The aim was a mean nearest-neighbour distance of 3.088 Å for KLiTe2 (P6_3/mmc), within 0.008 Å, by adjusting the pressure. All runs were PW91 calculations in SIESTA. The calculations can only be run at 0, 1.5, 3 and 6 GPa.

At 3 GPa, the starting point, the result was 2.991 Å.
Because pressure usually brings the atoms closer together, a value that is too low tells you which side of the range to search. I therefore went to 0 GPa and got 3.086 Å.
That falls within the tolerance, so no further runs were needed.